## Locating the pressure that yields a desired lattice parameter a for LiPN2 (I-42d)

The aim is a lattice parameter a of 4.4736 Å (tolerance 0.0090 Å) for LiPN2 (I-42d), to be reached by varying the pressure. Calculations use PBEsol in VASP. No setting other than 0, 5, 10, 15 and 20 GPa can be sampled.

At 0 GPa, the initial calculation yields 4.5319 Å. The value obtained so far is too high. It is known that pressure usually shortens the lattice parameters, so the search moves to 10 GPa and obtains 4.4275 Å. A linear estimate from the last two points places the target near 5.6 GPa. We run the closest setting, 5 GPa, and obtain 4.4756 Å. No further adjustment is required, as this result meets the tolerance.